Target: an elastic constant C13 of 133.02 GPa, within 4.00 GPa, for one of 9 crystals that contain aluminium. Calculations are done one at a time with PBEsol+D3 in SIESTA 5.4.2.

Each candidate already has a calculated formation energy. These are:

| candidate | structure | formation energy (eV/atom) |
|---|---|---|
| AlTlSe2 | I4/mcm | -0.77 |
| Al2TeSe | R3m | -0.47 |
| AlAgS2 | I-42d | -0.88 |
| AlTlAsP | R3m | -0.12 |
| AlAgO2 | I-42d | -1.95 |
| Al2SbAs | P3m1 | -0.24 |
| AlGaIn2O6 | P-6m2 | -2.14 |
| Al4Se3S | P3m1 | -0.77 |
| Al3SbAsP | P3m1 | -0.32 |

Earlier results for crystals that contain aluminium show that those with a higher formation energy mostly have a lower elastic constant C13. This guides the choice. For AlAgO2, taken first, the elastic constant C13 is 114.09 GPa. The result is below target. Next comes AlGaIn2O6, whose formation energy is lower at -2.14 eV/atom, and it gives 130.80 GPa. Close enough to 133.02 GPa, so this crystal is the answer. Stopped after two runs.